## A search over the pressure for a target lattice parameter c in YGa5Co (P4/mmm)

For YGa5Co (P4/mmm), the task is to find the pressure at which the lattice parameter c comes to 6.673 Å, give or take 0.007 Å. The runs were done with PET-MAD-S 1.6 in UPET. Keep in mind that we can only run the calculations at 0, 1.5, 3 and 6 GPa, so the answer has to be one of those settings.

Starting at 1.5 GPa, the value is 6.707 Å.

The current result is too high, and pressure usually shortens the lattice parameters. Putting those two together, the next setting to try was 3 GPa. It gave 6.671 Å.

This result is within the tolerance, which ends the search.